## Selecting a crystal by electron affinity from films that contain mercury

Which of 13 films that contain mercury has an electron affinity of 4.29 eV, within 0.03 eV? The electron affinity is calculated with r2SCAN in VASP, one candidate at a time. The following table lists the band gap for every candidate, taken from earlier calculations.

```
candidate           crystal structure   film  band gap (eV)
MgHg2Te2S(11-20)                 P3m1  6.7 Å          1.374
HgPbS2(11-20)                     R3m  6.1 Å          1.631
Mg2Hg2SeS3(11-20)                 R3m  6.3 Å          2.076
Cd2HgS3(11-20)                   P3m1  6.2 Å          1.742
MgCdHg3S5(100)                   Imm2  4.1 Å          1.869
Zn4HgTe5(11-20)                   R3m  6.5 Å          1.808
MgBeHgS3(11-20)                  P3m1  5.8 Å          2.470
HgCdTe2(110)                   Pmc2_1  8.0 Å          1.335
Hg3TeS2(11-20)                   P3m1  8.8 Å          0.980
Mg3HgSe2S2(11-20)                P3m1  4.1 Å          2.964
Cd4HgS5(11-20)                    R3m  4.1 Å          2.212
ZnCd2Hg3Te3S3(010)                 Cm  6.5 Å          1.276
CdHgSeS(11-20)                    R3m  4.3 Å          1.889
```

Among films that contain mercury, a larger band gap has mostly gone with a smaller electron affinity in earlier results, and the search uses this as a guide. Starting with Mg2Hg2SeS3(11-20), the result is 3.98 eV. Too low, so the search moves to a smaller band gap. The choice is HgPbS2(11-20), with 1.631 eV, which gives 3.90 eV. For HgPbS2(11-20), the result moved the wrong way. The band gap is therefore not the only guide. To raise the result, a crystal with a smaller band gap is taken: ZnCd2Hg3Te3S3(010) (1.276 eV). Its result is 4.29 eV. This crystal meets the target of 4.29 eV within the tolerance and is the one that was looked for.